You wanted to know what strain along [0001] under uniaxial stress brings the transverse strain of Ga3InO6 (R3) to −0.19 %, give or take 0.04 %. I ran PBEsol calculations in Quantum ESPRESSO to find out. The set-up only allows runs at -1.5, -0.75, +0.75 and +1.5 %, so I can't check any intermediate values.

To begin with I did a run at +1.5 % and got −0.35 %. So far the value had come out too low. As a crystal that is stretched in one direction usually shrinks across it, the sensible next step was −0.75 %, and that run gave 0.18 %. A straight line through the last two runs reaches the target at about +0.82 %. The nearest available setting is +0.75 %, which gave −0.18 %. That falls within the tolerance, so no further runs were needed.